This section seeks the biaxial strain in the (001) plane that brings the density of Si5Sn (I-4m2) to 3.29 g/cm³, within 0.01 g/cm³. The calculations are done with PBEsol in GPAW. Only the settings -3, -1.5, 0, +1.5 and +3 % were available for the runs.

First, -3 % is tried, giving 3.36 g/cm³.

It is known that stretching a crystal usually lowers its density. With the present value too high, the next run therefore uses -1.5 %, which yields 3.29 g/cm³. Here the tolerance is met, and the search stops after two runs in total.